I want to know at what share of N replaced by C the gap between filled and empty levels of YScAl4N6 (Cm) comes to 0.002 eV, within 0.100 eV, and I determine this from PBE calculations run in Quantum ESPRESSO. I can run the calculation at 0, 5.56, 8.33 and 16.67 % and at no other setting.

The first run, at 5.56 %, gives 0.530 eV. That is too high, and one run does not tell me which direction to go, so I tried 8.33 % next. It gives 0.277 eV. The direction was right, but the step was too short. The next run is at 16.67 %, with 0.000 eV. This value is acceptable, and I stopped the search.